Finding the pressure that gives TaNb2VN4 (Pmm2) the wanted volume per atom

Goal: find the pressure at which TaNb2VN4 (Pmm2) has a volume per atom of 10.041 Å³, give or take 0.020 Å³. Method: PET-MAD-S 1.6 in UPET. For this check, the available settings are 0, 3, 6 and 9 GPa, so the answer has to come from one of those.

First run at 0 GPa: 10.337 Å³. Pressure lowers the volume per atom. Given that the value is too high, 6 GPa is the sensible next setting, and it gives 10.132 Å³. The last two runs, joined by a straight line, hit the target at roughly 8.7 GPa. 9 GPa is the nearest setting I can use, and it gives 10.030 Å³. Close enough to the target of 10.041 Å³. Done after three runs.

Below is the full list of runs, in the order I made them.

```
pressure (GPa)  volume per atom (Å³)
0                             10.337
6                             10.132
9                             10.030
```